# How to screen crystals that contain palladium for a target Sommerfeld coefficient

In this example, the question is which of 11 crystals that contain palladium has a Sommerfeld coefficient of 1.23 mJ/(K²·mol of atoms), within 0.10 mJ/(K²·mol of atoms). We calculate the Sommerfeld coefficient for one candidate at a time, using PBEsol+DMFT in w2dynamics. Before these calculations, the crystal structures had been relaxed with r2SCAN. The DMFT results are for the paramagnetic state at 600 K.

From earlier calculations we already know the quasiparticle mass enhancement of each candidate. The table lists them.

| candidate | structure | mass enhancement |
|---|---|---|
| Pd2Mo | Immm | 1.153 |
| HfZnPd6 | P4/mmm | 1.015 |
| Pd4Mo | I4/m | 1.223 |
| Au3Pd | I4/mmm | 1.013 |
| Co3CuPd4O8 | R-3m | 1.359 |
| Pd3Pt | P-6m2 | 1.175 |
| AuPd | Fd-3m | 1.065 |
| InAuPd2 | P4/mmm | 1.014 |
| NbPd | P4/nmm | 1.132 |
| AuPd2 | fluorite | 1.170 |
| PdPt2 | I4/mmm | 1.042 |

Earlier results for crystals that contain palladium show that those with a larger quasiparticle mass enhancement mostly have a larger Sommerfeld coefficient. We can use this to guide the choice.

Starting with Pd2Mo, the calculation yields 1.80 mJ/(K²·mol of atoms). Because the result is too high, we choose NbPd, whose quasiparticle mass enhancement of 1.132 is smaller. Its result is 2.23 mJ/(K²·mol of atoms). Contrary to expectation, NbPd moved the result away from the target. The quasiparticle mass enhancement alone does not decide the outcome, and the search goes on. Because the result is too high, we choose AuPd, whose quasiparticle mass enhancement of 1.065 is smaller. Its result is 1.25 mJ/(K²·mol of atoms). This time AuPd gives 1.25 mJ/(K²·mol of atoms), which is within the tolerance. We can stop after three runs.